## Tuning the minimum direct gap of H4CSN2 (Pmc2_1) by pressure

The question is at which pressure the minimum direct gap of H4CSN2 (Pmc2_1) comes to 4.36 eV to within 0.02 eV. It is answered by calculations with HSE06+D3 in VASP 6.6.1. No setting other than 0, 1, 2 and 4 GPa can be used in the runs.

First setting: 0 GPa. Result: 4.60 eV.

The first run used an end setting of the range and its result was too high, so only settings on one side remain. The next is 2 GPa, which gives 4.42 eV.

The step went in the right direction but not far enough, so the next run is at 4 GPa, further on. It gives 4.33 eV.

The search ends without a match. Settings 2 GPa and 4 GPa are adjacent, and their results bracket the target of 4.36 eV, yet both fall outside the tolerance. The closest is 4 GPa, giving 4.33 eV. Linear interpolation between them places the target at about 3.3 GPa.